Among 14 crystals that contain potassium, one with a band gap of 1.704 eV, within 0.100 eV, is sought. Calculations use PBE in VASP 6.6.1, one candidate per run.

The candidates and their formation energies, from earlier calculations:

```
candidate  structure  formation energy (eV/atom)
KLa2TaO6        P4mm                       -2.97
KAgSiF6        F-43m                       -2.65
K6BiSb         P-6m2                       -0.39
KInCuS3         Imm2                       -0.36
KAgN2O4           Cm                       -0.56
K5Sr2Sb3      I4/mmm                       -0.61
KHg2            Imma                       -0.28
KHf2RuO6        C2/m                       -2.40
KScTi2O6      P4/mmm                       -2.80
KYHf2O6       P4/mmm                       -3.20
KAgSnF6        F-43m                       -2.27
KNaInHg       P4/nmm                       -0.10
K5Br2N        P4/mmm                       -0.60
KNaTiF6        F-43m                       -3.24
```

In earlier results for crystals that contain potassium, the formation energy and the band gap mostly move in opposite directions. A candidate with a higher formation energy is therefore expected to have a smaller band gap. The first candidate is KNaInHg, with a band gap of 0.000 eV. The result is below target. Next is KAgSnF6, with a lower formation energy of -2.27 eV/atom, giving 1.672 eV. This is close enough to 1.704 eV. The crystal sought has been found after two runs.